Calculations with PBE+U (unnamed code) were used to establish which strain along [100] under uniaxial stress brings the mean nearest-neighbour distance of SrCaTi2O6 (Pmm2) to 2.0409 Å, with a tolerance of 0.0006 Å. Only the settings 0, +0.75, +1.5 and +2.25 % were accessible in the calculations.

Starting at 0 %, the calculation yields 2.0347 Å. Given that stretching a crystal usually moves its atoms apart, and that the value so far is too low, the next setting is +0.75 %. It gives 2.0408 Å. With this value inside the tolerance, the search is complete.